This section looks for a crystal among 10 crystals that contain oxygen whose electronic permittivity is 7.2, give or take 0.1. Candidates are calculated one by one with PBEsol in VASP 6.6.1. Each candidate's minimum direct gap has been calculated before, and the values are gathered here.

```
candidate   structure  minimum direct gap (eV)
SrZrTiSnO6      F-43m                    2.488
ScInO3            R32                    3.076
TaAlO4           Pbcn                    3.351
Hf2SiSnO8       I-4m2                    3.469
SiO2         P4_2/mnm                    5.318
CaPbO2           Pmma                    1.337
Sc2O3           P-3m1                    3.873
Li4SiGeO6          Cm                    4.464
YPO4         I4_1/amd                    6.044
ZnO         rock salt                    2.216
```

Earlier work on crystals that contain oxygen suggests a helpful rule for them: where the minimum direct gap is larger, the electronic permittivity is mostly lower. This guides the choice.

The first candidate is SiO2, with an electronic permittivity of 3.5. Since the result is below the target, the next candidate should have a smaller minimum direct gap. We pick CaPbO2 (1.337 eV), which gives 7.2. That makes it the crystal the search was after, and it ends after two runs.